### Effect of biaxial strain in the (001) plane on the density of NiPdSiGe (Pm)

The search determines the biaxial strain in the (001) plane at which the density of NiPdSiGe (Pm) reaches 7.829 g/cm³ to within 0.010 g/cm³, using PBEsol calculations in Quantum ESPRESSO. The runs are restricted to 0, +1.5, +3 and +4.5 %.

At +4.5 % the result is 7.651 g/cm³. It is known that stretching a crystal usually lowers its density. As the value obtained so far is too low, +3 % is chosen next and yields 7.732 g/cm³.

A linear estimate places the target at about +1.2 %. The run at the nearest setting, +1.5 %, yields 7.830 g/cm³. The result matches the target of 7.829 g/cm³ within the tolerance, so the search ends after three runs.